Among 11 crystals that contain aluminium, we searched for one with an effective electron mass of 0.259 mₑ to within 0.030 mₑ. Each candidate was calculated in turn with LDA as implemented in SIESTA 5.4.2. All structures were first relaxed with PBE+D3(BJ), a method other than the one used here. For each candidate, the band gap has been calculated previously. The values are collected below.

| candidate | structure | band gap (eV) |
|---|---|---|
| Al2InB3N6 | Amm2 | 1.85 |
| AlGaIn2Se3S | P3m1 | 0.49 |
| Al7GaTe4Se4 | R3m | 0.50 |
| AlB4N5 | Fmm2 | 2.73 |
| ScAlB10N12 | Imm2 | 2.86 |
| AlGa3Te2Se2 | Cm | 0.39 |
| AlAuSe2 | Pmn2_1 | 0.32 |
| Al2AsPO8 | P222 | 3.28 |
| Al4Se3S | P3m1 | 1.07 |
| ZnAl2SiO6 | P-3m1 | 0.61 |
| Al2BiPO8 | P222 | 1.40 |

Earlier results for crystals that contain aluminium show that those with a larger band gap mostly have a larger effective electron mass. This trend guides the choice of candidates. ScAlB10N12 was calculated first and gave an effective electron mass of 0.685 mₑ. Since the value was above the target, we chose a crystal with a smaller band gap. The choice was Al4Se3S, at 1.07 eV, which gave 0.525 mₑ. The last result exceeded the target. We therefore moved to a smaller band gap and calculated AlAuSe2 (0.32 eV), obtaining 0.255 mₑ. It is therefore the crystal that was looked for. The search required three runs.